This page records a search for the strain along [0001] under uniaxial stress that brings the mean nearest-neighbour distance of B2PN (P3m1) to 1.695 Å (tolerance 0.001 Å), using PBEsol in VASP 6.6.1. Runs are possible at 0, +1, +2 and +3 % and at no other settings.

The first run, at +3 %, gives 1.707 Å. The result so far is too high. Since stretching a crystal usually moves its atoms apart, I moved to +2 %, which gives 1.701 Å. Drawing a straight line through the last two results puts the target near +1.0 %. So next is +1 %, giving 1.695 Å. This lies within the tolerance, which ends the search after three runs.